I am searching 12 point defects in crystals that contain sulfur for a change in volume per atom of −0.425 %, within 0.080 %, calculating one candidate at a time with PBE+D3(BJ) in the unnamed code.

From earlier calculations I already have the distance to the site's neighbours of each candidate:

| candidate | crystal structure | defect | mean distance to neighbours (Å) |
|---|---|---|---|
| TaS2 | P6_3/mmc | 6.25% Cl | 2.5677 |
| TaSnSe2S2 | Pm | P-doped, cell of 24 atoms | 2.5651 |
| Al2SeS | P-6m2 | P-doped, cell of 72 atoms | 2.3003 |
| Ga3InS4 | P3m1 | Cd-doped, cell of 32 atoms | 2.5209 |
| BiSb3Te3S3 | R3m | Pb-doped, cell of 30 atoms | 2.9447 |
| Mo4TeSe4S3 | Cm | Br-doped, cell of 24 atoms | 2.6039 |
| WMo3Se6S2 | Cm | Bi-doped, cell of 24 atoms | 2.7147 |
| HfTiSe2S2 | P2/m | 25% As | 2.6252 |
| TaMoSeS3 | P3m1 | P-doped, cell of 24 atoms | 2.4556 |
| Mo4Se3S5 | P3m1 | P-doped, cell of 36 atoms | 2.4159 |
| TaWSe3S | P3m1 | Cl-doped, cell of 24 atoms | 2.5656 |
| Ti2VSe2S4 | P3m1 | Sb-doped, cell of 36 atoms | 2.8690 |

I go by a trend among point defects in crystals that contain sulfur: a larger distance to the site's neighbours usually comes with a larger change in volume per atom. I started with Pb-doped BiSb3Te3S3 and got 0.404 %. Above target. Next candidate: Bi-doped WMo3Se6S2, distance to the site's neighbours 2.7147 Å, which is smaller. It gives 5.167 %. With Bi-doped WMo3Se6S2 the result got further from the target, so the distance to the site's neighbours alone does not decide it. To bring the value down I chose P-doped Al2SeS, whose distance to the site's neighbours of 2.3003 Å is smaller. Its result is −0.377 %. Good enough: this crystal meets the target, and it took three runs.